A Fermi velocity of 12.925 ×10⁵ m/s, within 0.020 ×10⁵ m/s, was sought for Al (P6_3/mmc) by varying the biaxial strain in the (0001) plane. All runs were performed with PBE in GPAW 26.7.0. Runs are restricted to the settings 0, +1, +2 and +3 %.

Initially, a value of 13.026 ×10⁵ m/s was obtained at 0 %. With the first run placed at the end of the range and its value found to be too high, the settings on one side were excluded. The calculation at +2 % followed and gave 12.759 ×10⁵ m/s. A linear estimate from the last two runs places the target near +0.8 %. The run was made at +1 %, the closest setting available, and gave 12.922 ×10⁵ m/s. The value agrees with the target of 12.925 ×10⁵ m/s within the tolerance, and the search was therefore stopped after three runs.